### Identification of a crystal with a given electronic permittivity among crystals that contain germanium

The aim was to identify, among 8 crystals that contain germanium, a crystal whose electronic permittivity equals 6.74 to within 0.10. Calculations at the LDA level were run with the unnamed plane-wave code for one candidate at a time. The table below gives the minimum direct gap of each candidate, as obtained in earlier calculations.

| candidate | structure | minimum direct gap (eV) |
|---|---|---|
| HfGeO4 | F-43m | 4.54 |
| GeS2 | I-42d | 2.46 |
| Ge3N4 | P31c | 2.52 |
| Hf5GeN8 | I-4 | 1.65 |
| Si3Ge3N8 | Imm2 | 2.14 |
| Si5GeN8 | I-4 | 3.88 |
| GeO2 | P3_121 | 3.54 |
| SiGeO4 | Cmmm | 3.41 |

Among crystals that contain germanium, a larger minimum direct gap has mostly been found together with a lower electronic permittivity in earlier results. The choice of the next candidate is guided by this.

The calculations began with HfGeO4, whose electronic permittivity came out as 2.32.

The value falls short of the target. Accordingly, GeS2, whose minimum direct gap is smaller at 2.46 eV, was calculated next and yielded 6.70.

This crystal meets the tolerance and is recorded as the result of the search, which required two runs.